Search among crystals of space group I-4 for a target minimum direct gap

Among 8 crystals of space group I-4, a crystal with a minimum direct gap of 0.83 eV, within 0.06 eV, is sought. Each minimum direct gap comes from a PBE calculation in GPAW, done one candidate after another. Relaxation of the structures had been done with r2SCAN in advance. Known values of mean atomic mass for all candidates are as follows.

| candidate | mean atomic mass (u) |
|---|---|
| Cd4HgTe5 | 129 |
| Sc2CdTe4 | 102 |
| MgHg4S5 | 99 |
| Mg4HgTe5 | 94 |
| Al4SbAs2P | 51 |
| HfSi4C5 | 35 |
| Zn4HgTe5 | 110 |
| Be4HgTe5 | 87 |

The choice is guided by earlier results for crystals of space group I-4: those with a higher mean atomic mass mostly have a smaller minimum direct gap.

First, Sc2CdTe4 is calculated, giving 1.71 eV. Cd4HgTe5 follows, as its mean atomic mass of 129 u is higher and the last result was too high. The result is 0.39 eV. The last two results, joined by a straight line, suggest a mean atomic mass near 120 u. Next is Zn4HgTe5 (110 u), the closest remaining, with 0.82 eV. With the target of 0.83 eV met within the tolerance, this crystal is the one that was looked for.